Among 11 crystals of space group C2, one with a formation energy of -0.32 eV/atom, within 0.07 eV/atom, is sought. Calculations use PBE in SIESTA, for one candidate at a time.

The table below gives the known mean atomic mass of each candidate.

```
candidate    mean atomic mass (u)
In3As2P                      87.5
Ti7CrCN3                     36.8
Zn2CdO3                      48.5
Al2GaIn2As5                  72.8
ZnSi2SnO7                    32.0
Al2GaIn2P5                   50.8
YSc4GaN6                     35.2
Al2GaIn2N5                   42.3
CoNi3B2                      42.8
Al2GaIn2Sb5                  96.2
MgZn2O3                      33.8
```

The choice follows a trend seen in earlier results for crystals of space group C2. Those with a higher mean atomic mass mostly have a higher formation energy. We start with Al2GaIn2P5. The calculated formation energy is -0.43 eV/atom. Too low. The next candidate should have a higher mean atomic mass. Al2GaIn2As5, at 72.8 u, gives -0.38 eV/atom. This meets the target of -0.32 eV/atom, so the search ends here.